**How the electron affinity of AlN (zinc blende) depends on thickness of a film with (110) faces**

For AlN (zinc blende), I searched for the thickness of a film with (110) faces that gives an electron affinity of 2.900 eV, within 0.010 eV. The runs used MS2 in GPAW. The geometries come from an earlier relaxation with r2SCAN. That is not the method behind the values here. The settings available to me are 6.2, 7.7, 9.3 and 10.8 Å, and nothing in between.

Starting at 6.2 Å, I got 3.005 eV. My first run sat at the very end of the available settings. Its value came out too high. So the search can only move in one direction. I ran 9.3 Å next. The result is 2.800 eV.

The results at 6.2 Å and 9.3 Å bracket the target. The next run was at 7.7 Å, in between, and gives 2.901 eV. That is close enough to the target of 2.900 eV, and I stopped there.